Which pressure gives W2MoS9 (Cmmm) a mean nearest-neighbour distance of 2.317 Å, within 0.002 Å? This is found by calculation, with MACE-MPA-0 in MACE. Calculations are limited to 0, 1, 2, 3 and 4 GPa.

Starting at 0 GPa, the value comes out at 2.339 Å. So far the result is too high. It is known that pressure usually brings the atoms closer together. The search therefore moves to 2 GPa, which gives 2.320 Å. Still short of the target, so the search continues in the same direction to 4 GPa, giving 2.304 Å. The target lies between the results at 2 GPa and 4 GPa, so the next run is at 3 GPa. It gives 2.312 Å. The results for 2 GPa and 3 GPa lie on either side of 2.317 Å. These are adjacent settings, so there is nothing left to try, and neither is within the tolerance. Of the two, 2 GPa comes closer with 2.320 Å. Interpolating linearly gives about 2.4 GPa for the target.

Each run is listed below in the order it was done.

| pressure (GPa) | mean nearest-neighbour distance (Å) |
|---|---|
| 0 | 2.339 |
| 2 | 2.320 |
| 4 | 2.304 |
| 3 | 2.312 |